For 11 crystals of space group P2/c, the aim was to find one with a maximum zone-centre phonon frequency without LO shift of 817.77 cm⁻¹, within 20.00 cm⁻¹. The maximum zone-centre phonon frequency without LO shift was obtained one candidate at a time, with PET-OMAD-S in UPET. The table below gives the volume per atom for each candidate, as obtained in earlier calculations.

```
candidate  volume per atom (Å³)
MgWSe4                    23.12
HfTiSi4                   14.85
MgWS4                     20.04
TaInO4                    12.09
NbGaO4                    10.61
NbAlO4                    10.03
NbInO4                    12.07
ScNbO4                    11.51
Mg2ZnSn2                  23.16
MgWO4                     10.96
ScTaO4                    11.55
```

The candidates were chosen with the help of earlier results for crystals of space group P2/c, in which a larger volume per atom mostly goes together with a lower maximum zone-centre phonon frequency without LO shift. The first candidate taken was TaInO4, and its maximum zone-centre phonon frequency without LO shift came out as 796.11 cm⁻¹. Too low, so the search moved to a smaller volume per atom, choosing ScTaO4 at 11.55 Å³. It gave 808.13 cm⁻¹. The target of 817.77 cm⁻¹ is met within the tolerance, so this crystal is the one that was sought.